## Biaxial strain in the (100) plane as a means of setting the band gap of Te6H2C7 (P-1)

For Te6H2C7 (P-1), the biaxial strain in the (100) plane is sought that yields a band gap of 0.38 eV, with a tolerance of 0.01 eV. Answers are obtained from r2SCAN+D3(BJ) calculations carried out with the unnamed code. Runs could be performed exclusively at -1, -0.5, 0, +0.5 and +1 %, and no intermediate settings were considered.

We begin at 0 %, which gives 0.36 eV.

The value lies below the target. To establish the direction of change, a second run at -1 % is made, giving 0.27 eV.

The direction proved wrong. A run at +0.5 %, on the opposite side, gives 0.38 eV.

With this result inside the tolerance, the search is complete after three runs in total.